Search over pressure for a target Young's modulus in Al2Cu (I4/mcm)

Calculations with PBEsol in VASP 6.6.1 serve to locate the pressure at which Al2Cu (I4/mcm) reaches a Young's modulus of 134.68 GPa, within 1.00 GPa. Runs are possible at 0, 1.5, 3 and 6 GPa only, so the answer has to be one of these settings.

The search begins at 0 GPa, with a result of 114.95 GPa.

With the first setting already at the limit of the range and its result too low, every remaining candidate lies on one side. Next in line is 1.5 GPa, with a result of 119.78 GPa.

Drawing a straight line through the last two results puts the target at about 6.1 GPa. Of the available settings, 6 GPa is nearest, and it gives 134.63 GPa.

This is within the tolerance, and the search ends after three runs.